Here we search for the biaxial strain in the (0001) plane that gives K3Nb3B2O12 (P31m) a band gap of 2.20 eV, with a tolerance of 0.02 eV, by running PBEsol calculations in GPAW 26.7.0. Runs are available at 0, +0.8, +1.6 and +2.4 % and at no other settings.

The first run, at 0 %, gives 2.34 eV. The value from the first run, made at the end of the range, is too high. The remaining settings all lie on one side, so +1.6 % comes next. It yields 2.02 eV. A straight line through the last two runs reaches the target at about +0.70 %. The nearest available setting is +0.8 %, which gives 2.19 eV. That result is close enough to 2.20 eV, and we can stop.